### Finding a target elastic constant C11 in crystals of three elements

Goal: among 13 crystals of three elements, find one whose elastic constant C11 is 133.75 GPa within 10.00 GPa. Calculations use r2SCAN in GPAW 26.7.0, one crystal at a time.

Earlier calculations give the mean nearest-neighbour distance of each candidate. They are listed below.

| candidate | structure | mean nearest-neighbour distance (Å) |
|---|---|---|
| Hf3TaC4 | Pm-3m | 2.297 |
| Ga2GeS | I-42d | 2.423 |
| TlAgS2 | I-42d | 2.552 |
| NaAlSe2 | I-42d | 2.519 |
| NbFeSb | half-Heusler | 2.567 |
| AlIn2As3 | I-4m2 | 2.555 |
| AlIn2P3 | I-4m2 | 2.468 |
| Li2InAg | Heusler | 2.800 |
| Hg3Se2S | I-4m2 | 2.635 |
| CsLiBr2 | P4/nmm | 2.844 |
| Li2AgPb | F-43m | 2.899 |
| NbFeP | half-Heusler | 2.397 |
| Al3SbP2 | P3m1 | 2.417 |

We use a trend from earlier results for crystals of three elements: where the mean nearest-neighbour distance is larger, the elastic constant C11 is mostly lower.

First candidate: AlIn2As3, with 116.35 GPa. This is too low, so we pick a crystal with a smaller mean nearest-neighbour distance: TlAgS2, at 2.552 Å. It gives 63.48 GPa. For TlAgS2, the value moved away from the target. The mean nearest-neighbour distance does not explain everything, so we keep searching. Since the result is too low, the next candidate has a smaller mean nearest-neighbour distance: AlIn2P3, at 2.468 Å, giving 137.93 GPa. This is the crystal we wanted. We stop here.